**Selecting films that contain zirconium by electron affinity**

Target: an electron affinity of 2.617 eV (within 0.100 eV) among 12 films that contain zirconium. Candidates are calculated one at a time with PBE0@PBE using GPAW 26.7.0. The geometries were relaxed with PBEsol prior to these calculations. Earlier calculations provide the band gap for all candidates, as shown here.

| candidate | crystal structure | film | band gap (eV) |
|---|---|---|---|
| Zr3S2O4(001) | – | 8 Å, S at the surface | 3.4 |
| ZrSiO4(100) | I4_1/amd | 9.9 Å | 7.1 |
| Zr4HfO10(101) | I4/m | 8.5 Å | 6.5 |
| ZrO2(100) | P2_1/c | 15.2 Å | 6.1 |
| ZrGeSeO3(001) | – | 10 Å, Se at the surface | 2.0 |
| ZrGeSO3(001) | – | 10 Å, S at the surface | 3.0 |
| ZrGeO4(001) | – | 10 Å, O at the surface | 6.6 |
| Zr3Se2O4(001) | – | 8 Å, Se at the surface | 2.6 |
| ZrHfO4(010) | Pc | 5.0 Å | 5.9 |
| ZrSiC2(11-20) | P3m1 | 6.6 Å | 1.5 |
| ZrS2(010) | P2_1/c | 12.7 Å | 2.4 |
| BaSrZr2O6(100) | I-42m | 5.8 Å | 5.8 |

Within films that contain zirconium, earlier data link a larger band gap with a smaller electron affinity in most cases. This guides the choice, and the rule is not applied beyond films that contain zirconium.

The search begins with Zr3S2O4(001), whose electron affinity comes out at 4.278 eV.

Above target, so a larger band gap is needed. ZrGeO4(001), at 6.6 eV, gives 2.568 eV.

This crystal is the one that was looked for. No further candidates are checked.